Sequential MACE-MPA-0 calculations in MACE 0.3.16 are used to identify, among 14 crystals of space group P-6m2, a crystal with a Debye temperature of 423.14 K within 20.00 K. The mean nearest-neighbour distance of the candidates, known from previous calculations, is listed below.

```
candidate  mean nearest-neighbour distance (Å)
TiCrAlC                                 2.2041
Au2PtIr                                 2.7980
VMo2N3                                  2.1360
Y2Te2Se                                 2.9697
AgAu2Sn3                                2.8652
Ti2TaN3                                 2.1688
La2InBiO6                               2.2669
In2CuGeO6                               1.9722
TaNb3C4                                 2.1243
Cr3WN4                                  2.0586
CoRu2Mo                                 2.6004
ZrTaN2                                  2.2321
Zn3Pt                                   2.6768
Mn4Bi3As                                2.7378
```

Candidates are ordered using a trend found earlier for crystals of space group P-6m2, in which a larger mean nearest-neighbour distance mostly goes with a lower Debye temperature.

For AgAu2Sn3, the first candidate, the calculated Debye temperature is 131.46 K.

The value falls short of the target. ZrTaN2, whose mean nearest-neighbour distance is smaller at 2.2321 Å, is calculated next. It gives 546.79 K.

The next candidate, CoRu2Mo, has a larger mean nearest-neighbour distance of 2.6004 Å, chosen because the last result was too high. Its result is 436.82 K.

This crystal is therefore identified as the one sought, and no further candidates are examined.